The aim is to find which of 8 bismuth-doped crystals has a substitution energy of 6.0 eV within 0.1 eV. Calculations with PBE+D3(BJ) in the unnamed plane-wave code treat the candidates one after the other.

The table below gives the change in volume per atom of every candidate from earlier calculations.

<table>
<tr><th>candidate</th><th>crystal structure</th><th>defect</th><th>change in volume (%)</th></tr>
<tr><td>Ga4Te3Se</td><td>P-3m1</td><td>Bi-doped, cell of 48 atoms</td><td>-0.5</td></tr>
<tr><td>HfSnS4</td><td>P-3m1</td><td>Bi-doped, cell of 24 atoms</td><td>1.8</td></tr>
<tr><td>PbI2</td><td>P6_3mc</td><td>Bi-doped, cell of 24 atoms</td><td>0.5</td></tr>
<tr><td>WMo3Se3S5</td><td>Pm</td><td>Bi-doped, cell of 24 atoms</td><td>2.0</td></tr>
<tr><td>Sn2PbO3</td><td>P2_1/m</td><td>Bi-doped, cell of 24 atoms</td><td>-2.0</td></tr>
<tr><td>In4TeSeS2</td><td>P3m1</td><td>Bi-doped, cell of 32 atoms</td><td>1.1</td></tr>
<tr><td>ZrHf2Se6</td><td>C2/m</td><td>Bi-doped, cell of 54 atoms</td><td>0.4</td></tr>
<tr><td>W2SeS3</td><td>C2/m</td><td>Bi-doped, cell of 24 atoms</td><td>5.1</td></tr>
</table>

Among bismuth-doped crystals, earlier results indicate that the change in volume per atom and the substitution energy mostly rise together, with a larger change in volume per atom pointing to a higher substitution energy. This guides the search.

Our first calculation, for Bi-doped Ga4Te3Se, gives 1.2 eV.

The value falls short of the target. We therefore choose Bi-doped W2SeS3, whose change in volume per atom is larger at 5.1 %, and obtain 6.0 eV.

The value matches the target of 6.0 eV within the tolerance, so this crystal ends the search after two runs.